At which biaxial strain in the (10-10) plane does the density of GeO2 (P3_221) reach 3.99 g/cm³, within 0.01 g/cm³? I answered this with PBE calculations in CP2K. I have -2, -1, 0, +1 and +2 % to choose from when setting up runs, and nothing in between.

I started at 0 %, which gives 4.09 g/cm³. The result so far is too high. Since stretching a crystal usually lowers its density, I moved to +1 %, which gives 4.03 g/cm³. A straight line through the last two runs reaches the target at about +1.7 %. The nearest setting available is +2 %, which gives 3.98 g/cm³. That is close enough to 3.99 g/cm³, so I ended the search here.